Searching crystals of two elements for a target band gap

We look among 8 crystals of two elements for a band gap of 1.392 eV within 0.200 eV, calculating one candidate after another with HSE06@PBE in GPAW 26.7.0. Before these calculations, the structures were relaxed using PBEsol.

Each candidate's mean atomic mass is known beforehand and given below.

```
candidate,structure,mean atomic mass (u)
Sn3N4,P31c,58.88
ZrO2,Pbcn,41.07
Ta2O5,Pmmn,63.13
CsCl,zinc blende,84.18
Al2O3,P3_121,20.39
BaBr2,Pnma,99.05
Ga2Te5,I4/m,111.06
CO2,C222_1,14.67
```

Among crystals of two elements, a higher mean atomic mass has mostly gone with a smaller band gap in earlier results, and the choice follows this.

BaBr2 comes first and yields 5.345 eV. Too high. Next is Ga2Te5, whose mean atomic mass is higher (111.06 u). Result: 1.248 eV. This matches 1.392 eV within the tolerance, so this crystal is the one looked for.